# On the choice of biaxial strain in the (001) plane for a given density of BaTiO3 (cubic perovskite)

The aim is to find the biaxial strain in the (001) plane at which the density of BaTiO3 (cubic perovskite) reaches 6.16 g/cm³, within 0.01 g/cm³. This is determined by a series of PET-MAD-S 1.6 calculations in UPET. Within this study, a crystal can be evaluated at -2.4, -1.6, -0.8 and 0 % only.

Starting at −2.4 %, one obtains 6.27 g/cm³. So far the value is too high. It is known that stretching a crystal usually lowers its density. The search therefore moves to −0.8 %, and the result is 6.14 g/cm³. The target lies between the results at −2.4 % and −0.8 %, so the next run is made at −1.6 %, between the two. It gives 6.21 g/cm³. The search ends without a setting that satisfies the tolerance. Between the neighbouring settings −1.6 % and −0.8 % the result passes the target of 6.16 g/cm³, but neither is close enough. The best available is −0.8 %, at 6.14 g/cm³. Linear interpolation places the target at about −1.03 %.